We want to find the biaxial strain in the (0001) plane at which Mg4TeSeS2 (P3m1) has a band gap of 1.42 eV, with a tolerance of 0.02 eV. To do this, we run AM05 calculations in ABINIT at several settings. Keep in mind that a different method, PBEsol, was used to relax the crystal structures before these calculations were done. Keep in mind that the search is limited to the settings -2, -1, 0, +1 and +2 %, because runs can only be carried out at these.

Our first calculation is at 0 %. The result is 1.49 eV.

This is too high, and a single run does not tell us which way to go. So we make a second run, at -1 %, which gives 1.41 eV. The value is within the tolerance, which completes the search after two runs.